This page tracks a search among 10 crystals that contain calcium. The goal is a band gap of 2.01 eV, give or take 0.10 eV. Candidates are calculated one by one with PBE in SIESTA.

Earlier calculations cover the formation energy of each candidate. The values are collected in this table.

\begin{tabular}{lr}
\hline
candidate & formation energy (eV/atom) \\
\hline
BaCaTi2O6 (P4/mmm) & -3.23 \\
CaNi4S8 (R-3m) & -0.53 \\
CaHf2PbO6 (P4/mmm) & -2.95 \\
CaLa2HfZn4 (R-3m) & -0.14 \\
CaZnO2 (P3m1) & -2.15 \\
Ca3ZrSn2O9 (Cmmm) & -2.52 \\
Ca2TaRuO6 (P4/mmm) & -2.54 \\
CaZr2PbO6 (Amm2) & -2.94 \\
CaAl2GaAs (P3m1) & -0.42 \\
Ca2MgGe2Pb (P-4m2) & -0.30 \\
\hline
\end{tabular}

For crystals that contain calcium, earlier results link formation energy and band gap. As the formation energy rises, the band gap usually falls. The choice follows that link.

For CaLa2HfZn4, the first candidate, we get 0.00 eV. This is too low. So we pick a crystal with a lower formation energy: CaZnO2, at -2.15 eV/atom. It gives 1.74 eV. Drawing a straight line through the last two results gives a formation energy of about -2.46 eV/atom. We pick Ca3ZrSn2O9, whose formation energy of -2.52 eV/atom is closest. It gives 2.02 eV. This crystal meets the target of 2.01 eV within the tolerance. We stop here, after three runs.